Si2GeO6 (C2): setting the volume per atom by strain along [001] under uniaxial stress

For Si2GeO6 (C2), the question is which strain along [001] under uniaxial stress gives a volume per atom of 13.541 Å³, to within 0.008 Å³. It is answered with PBE calculations in GPAW 26.7.0. The choice of setting is confined to -2.4, -1.6, -0.8 and 0 %.

At 0 %, the first result is 13.663 Å³. −0.8 % is chosen next because the value is too high and stretching a crystal usually gives it more volume. It gives 13.599 Å³. Drawing a straight line through the last two results gives about −1.52 %, so the next run is at −1.6 %, the nearest setting. It gives 13.544 Å³. That is close enough to 13.541 Å³, and the search finishes here.